Candidates among crystals with the cubic Laves structure for a required density

Among 9 crystals with the cubic Laves structure, a crystal with a density of 3.04 g/cm³ (tolerance 0.40 g/cm³) is sought. Candidates are calculated one after the other with PBE using SIESTA 5.4.2.

The candidates are listed below together with their known mean atomic mass.

```
candidate  mean atomic mass (u)
SrPt2                    159.26
NbZn2                     74.56
NaAu2                    138.98
NaHg2                    141.39
MgAl2                     26.09
CaPt2                    143.41
NaAg2                     79.58
MgPt2                    138.16
ScAl2                     32.97
```

In earlier results for crystals with the cubic Laves structure, the mean atomic mass and the density mostly rise together: a higher mean atomic mass is accompanied by a higher density. The choice of candidates follows this trend.

The first crystal calculated is SrPt2, with a density of 12.96 g/cm³. Since the result is too high, a lower mean atomic mass is required. The candidate ScAl2 (32.97 u) gives 3.00 g/cm³. The search is ended here, since this crystal is the one sought. It was found after two runs.